The task is to find which of 14 crystals that contain selenium has a band gap of 2.1 eV, within 0.1 eV. We calculate the band gap for one candidate at a time with rSCAN in VASP. The geometries come from an earlier relaxation with PBEsol. Each candidate comes with a known mean atomic mass, listed below.

```
candidate    structure  mean atomic mass (u)
Cd2SeS            P3m1                 83.96
Hg2SeS             R3m                128.05
Zn5Se2S3           R3m                 58.10
Sb4Te3SeS2          Cm                101.29
ZrSnSe2S2           Cc                 72.00
CdSeO3            Pnma                 47.88
PdPtSe4           P2/m                102.90
Cd2SeS             R3m                 83.96
HgCdSe2           P3m1                117.74
Zn2HgTe2Se       I-4m2                110.92
Sn2PbTe2Se        P3m1                129.80
Zn2SeS             R3m                 60.45
GaTlTeSe          Fmmm                120.17
Zn2Cd4Se3S3       P3m1                 76.12
```

Among crystals that contain selenium, a higher mean atomic mass mostly goes with a smaller band gap, according to earlier results. That helps us decide which candidate to try. For ZrSnSe2S2, the first crystal we try, the result is 0.2 eV. The value is below the target, so we go to a lower mean atomic mass. CdSeO3, with 47.88 u, gives 3.8 eV. A linear estimate from the last two results points to a mean atomic mass of roughly 59.27 u. The closest candidate left is Zn5Se2S3, at 58.10 u, which gives 2.2 eV. Its value is close enough to 2.1 eV, which makes it the crystal we wanted. The search took three runs.